To find which of 12 crystals that contain gallium reaches a formation energy of -0.84 eV/atom (within 0.08 eV/atom), I calculated candidates one after the other using SevenNet-0 in SevenNet. Here is the volume per atom for each candidate, taken from earlier calculations:

```
candidate,structure,volume per atom (Å³)
Li3AlGa2S5O,Cm,15.9
AlGa3In2N6,P1,12.8
Ga2CO,P3m1,12.7
Ga3P2N,P3m1,18.1
YGaN2,R-3m,12.2
GaSbO4,P3_121,16.1
ScZnGaO4,Imma,11.6
Sc2AlGa3In2O12,R3,11.0
Ga5Co2Ru3,R-3m,13.3
YSc6GaN8,P-1,11.8
SmGa2Pd2,I4/mmm,19.2
Lu3ScAl2Ga2O12,R3,10.9
```

The guide here was a trend from earlier results for crystals that contain gallium, in which a larger volume per atom mostly comes with a higher formation energy. Starting with ScZnGaO4, I got a formation energy of -2.35 eV/atom. That is too low, so the next candidate needed a larger volume per atom: GaSbO4, with 16.1 Å³. It gave -1.43 eV/atom. Going by a straight line through the last two results, a volume per atom of about 19.0 Å³ should hit the target. That made SmGa2Pd2, with 19.2 Å³, the next choice, and it gave -0.78 eV/atom. This one fits, and the search ended after three runs.